Which of 11 crystals of space group Im-3 that contain antimony has a density of 8.983 g/cm³, within 0.070 g/cm³? We calculate the density for one candidate at a time, with PET-OMat-S in UPET. We already know the mean atomic mass for each candidate:

\begin{tabular}{lr}
\hline
candidate & mean atomic mass (u) \\
\hline
EuRu4Sb12 & 118.67 \\
FeSb3 & 105.28 \\
CaOs4Sb12 & 133.07 \\
CeRu4Sb12 & 117.97 \\
NaFe4Sb12 & 100.44 \\
RhSb3 & 117.05 \\
IrSb3 & 139.38 \\
CaRu4Sb12 & 112.09 \\
SrFe4Sb12 & 104.24 \\
CaCu4Sb12 & 103.26 \\
LaRu4Sb12 & 117.90 \\
\hline
\end{tabular}

The choice follows a trend from earlier results for crystals of space group Im-3 that contain antimony: a higher mean atomic mass mostly comes with a higher density.

First we calculate CeRu4Sb12. We get 8.079 g/cm³. Below the target. Next comes CaOs4Sb12, with a higher mean atomic mass of 133.07 u. It gives 8.962 g/cm³. So this crystal is the one we want. The search ends.